At which biaxial strain in the (001) plane does the volume per atom of SrCaHfAlO6 (F-43m) reach 11.64 Å³, within 0.03 Å³? We answer this with calculations using PBE in Quantum ESPRESSO. The calculations can be done only at -4.5, -3, -1.5 and 0 %.

The first run is at 0 %. It gives 12.33 Å³.

So far the result is too high. Since stretching a crystal usually gives it more volume, we move to -3 %. The result is 11.85 Å³.

By a straight line through the last two points, the target lies at about -4.3 %. We run at -4.5 %, the nearest setting. This gives 11.65 Å³.

The value lies within the tolerance. We stop after three runs.